The goal is a minimum direct gap of 6.12 eV for BaNa2MgP2O8 (P-3), within 0.01 eV. We change the biaxial strain in the (0001) plane and calculate the minimum direct gap with rSCAN, using GPAW. Before these calculations, the structures were relaxed with a different method, PBE. You can run the calculation at -2.25, -1.5, -0.75 and 0 %, but at no other setting.

First we calculate at 0 %. This gives 6.02 eV.

The first setting was at the edge of the range. Its result is too low. The remaining settings all lie on one side of it. Next comes −1.5 %, which gives 6.12 eV. The result is within the tolerance. The search is done.